Which of 8 crystals that contain zirconium has an effective electron mass of 0.53 mₑ, within 0.02 mₑ, is determined by calculating the effective electron mass for one candidate at a time with RPBE in GPAW 26.7.0. All structures had previously been relaxed using PBEsol.

For each candidate, the minimum direct gap has been obtained in earlier calculations. The values are as follows.

```
candidate          minimum direct gap (eV)
ZrHf2SnO8 (Pmm2)                       3.1
KCaZrBiO6 (F-43m)                      1.8
KCaZrNbO6 (F-43m)                      2.5
Ba2ZrHfO6 (Fm-3m)                      3.4
ZrHf3Se8 (P-42m)                       0.5
ZrSi2GeO8 (I-4m2)                      1.6
ZrGeO4 (Pc)                            3.7
ZrHfO4 (Pc)                            4.0
```

A trend is known from earlier results for crystals that contain zirconium: a larger minimum direct gap mostly goes with a larger effective electron mass. It is applied here to guide the choice.

1. Calculation of the first candidate, KCaZrBiO6, yields 0.35 mₑ.
2. A larger minimum direct gap is sought because the last value is too low. The candidate ZrHf2SnO8 (3.1 eV) is taken and gives 0.53 mₑ.

This is the crystal that was looked for. The search is concluded after two runs.